Which of 10 crystals that contain iodine has an effective hole mass of 2.5 mₑ, within 0.1 mₑ? Candidates are calculated one at a time, using PBE in Quantum ESPRESSO 7.5. Before these calculations, each structure was relaxed with PBEsol. Each candidate has a band gap from earlier calculations. These are listed below.

<table>
<tr><th>candidate</th><th>structure</th><th>band gap (eV)</th></tr>
<tr><td>LaSc2S4I</td><td>P4/mmm</td><td>0.8</td></tr>
<tr><td>NaAg3I4</td><td>P-43m</td><td>1.8</td></tr>
<tr><td>CsIF2</td><td>R-3m</td><td>2.5</td></tr>
<tr><td>Na2IBrO6</td><td>P2_1</td><td>3.9</td></tr>
<tr><td>TlBiI4</td><td>Cmmm</td><td>0.8</td></tr>
<tr><td>Na4IBr3O12</td><td>R3</td><td>4.2</td></tr>
<tr><td>Ag5PS4I2</td><td>Amm2</td><td>1.0</td></tr>
<tr><td>RbIF2</td><td>R-3m</td><td>2.5</td></tr>
<tr><td>Cs2GePbI6</td><td>Fm-3m</td><td>0.8</td></tr>
<tr><td>TaCu3As2I2</td><td>Cmm2</td><td>0.5</td></tr>
</table>

Earlier results for crystals that contain iodine show a trend. Those with a larger band gap mostly have a larger effective hole mass. This guides the choice.

The search starts with LaSc2S4I. The result is 0.6 mₑ.

The value lies below the target. A candidate with a larger band gap is needed. CsIF2, at 2.5 eV, gives 1.9 mₑ.

The result falls short of the target. So the search moves to a larger band gap, picking Na2IBrO6 (3.9 eV). The result is 2.5 mₑ.

This crystal meets the target of 2.5 mₑ. The search stops.